Which of 14 crystals of space group P4/m has an elastic constant C33 of 216.49 GPa, within 7.00 GPa? We calculate the elastic constant C33 for one candidate at a time, using MACE-MPA-0 in MACE. We start from values found in earlier calculations. The following table gives the formation energy for each candidate.

| candidate | formation energy (eV/atom) |
|---|---|
| ZrNbPb2O6 | −2.31 |
| Co4Ni5Pd | 0.10 |
| Fe5Rh4Ir | −0.02 |
| ReWS6 | −0.05 |
| CaHfB4C4 | −0.30 |
| Na2TaNbO6 | −2.69 |
| LaScB4C4 | −0.39 |
| Sr2HfNbO6 | −3.21 |
| Sr2HfSnO6 | −2.96 |
| Al5CoNi4 | −0.65 |
| CaMnB4C4 | 0.04 |
| HfCd2SnO6 | −2.03 |
| Fe5NiRh4 | −0.03 |
| LaNdB4C4 | −0.48 |

In earlier results for crystals of space group P4/m, crystals with a higher formation energy mostly show a lower elastic constant C33. The choice of candidate follows this trend.

We start the search with CaMnB4C4 and obtain 155.64 GPa.

The result falls short of the target. So we look for a lower formation energy and take Al5CoNi4, with −0.65 eV/atom. Its result is 228.28 GPa.

Drawing a straight line through the last two results, we expect the target near a formation energy of −0.54 eV/atom. The closest remaining candidate is LaNdB4C4 at −0.48 eV/atom, and it gives 241.48 GPa.

This is a setback. LaNdB4C4 lands further from the target, contrary to the rule of thumb, which shows that the formation energy is not the only factor. We keep searching. We are above the target, so the next crystal should have a higher formation energy. Fe5NiRh4 fits, with −0.03 eV/atom, and gives 216.15 GPa.

We are now within the tolerance, so this is the crystal the search was meant to find.